# Tuning the strain normal to the plane of BAs (zinc blende) through the biaxial strain in the (111) plane

At which biaxial strain in the (111) plane does the strain normal to the plane of BAs (zinc blende) reach 0.54 %, within 0.05 %? Calculations with PBE+D2 in Quantum ESPRESSO should answer this. Only a fixed set of settings can be run here: -2.4, -1.2, +1.2 and +2.4 %.

A first run at −1.2 % comes out at 0.25 %. So far the result is too low. We know that a crystal that is stretched in a plane usually gets thinner across it. That points to −2.4 %, which gives 0.52 %. That is within the tolerance, so the search stops here.